We want to find the biaxial strain in the (10-10) plane at which the mean nearest-neighbour distance of AlInO3 (R32) reaches 1.953 Å, within 0.001 Å. To answer this, we run SevenNet-l3i5+D3(BJ) calculations in SevenNet. For this question, results are available only for -2, -1, 0, +1 and +2 %.

Our starting point is 0 %. There the result is 1.979 Å. We know that stretching a crystal usually moves its atoms apart. With the current value too high, this points to -1 % as the next setting, and the run there gives 1.965 Å.

A straight line through the last two runs reaches the target at about -1.9 %. The nearest setting available is -2 %, which gives 1.952 Å. This is within the tolerance, so the search ends here.